## Biaxial strain in the (11-20) plane as a handle on the volume per atom of NaLiTaNbO6 (R3)

At which biaxial strain in the (11-20) plane does the volume per atom of NaLiTaNbO6 (R3) come to 11.76 Å³, within 0.05 Å³? Calculations with revPBE in SIESTA answer this. The settings that can be run are -3, -1.5, 0, +1.5 and +3 %, and nothing in between.

A first calculation at +1.5 % yields 12.30 Å³.

So far the result is too high, and it is known that stretching a crystal usually gives it more volume. The search therefore continues with -1.5 % and obtains 11.78 Å³.

This result lies within the tolerance, and the search ends here.